This section describes a search among 11 crystals that contain niobium for a Debye temperature of 390.8 K, allowing 10.0 K. Candidates are calculated one at a time with PET-OMat-S in UPET 0.3.1. We begin from the volume per atom of the candidates, taken from earlier calculations and given in the table that follows.

| candidate | structure | volume per atom (Å³) |
|---|---|---|
| NbAlRhRu | P4mm | 14.9 |
| Nb3MoN4 | Pmm2 | 10.9 |
| Nb4Co4SiGe3 | P-43m | 15.4 |
| ZrNbSi2 | Pmmm | 17.1 |
| TaNbC2 | P4/mmm | 11.3 |
| Ta2NbCN2 | P-6m2 | 11.2 |
| NbNiSi | half-Heusler | 15.2 |
| NbW | Cmmm | 17.1 |
| HfNb2WN2 | P4mm | 13.6 |
| NbWSi2Ge2 | Cmmm | 15.1 |
| Ta2NbCrP4 | Pmm2 | 15.2 |

The search is guided by a trend seen in earlier results for crystals that contain niobium, namely that those with a larger volume per atom mostly have a lower Debye temperature.

We begin with Ta2NbCrP4, whose Debye temperature comes out at 467.8 K. Since the value is too high, we choose ZrNbSi2, which has a larger volume per atom of 17.1 Å³. The calculation yields 394.2 K. This is close enough to the target of 390.8 K, so this is the crystal we set out to find.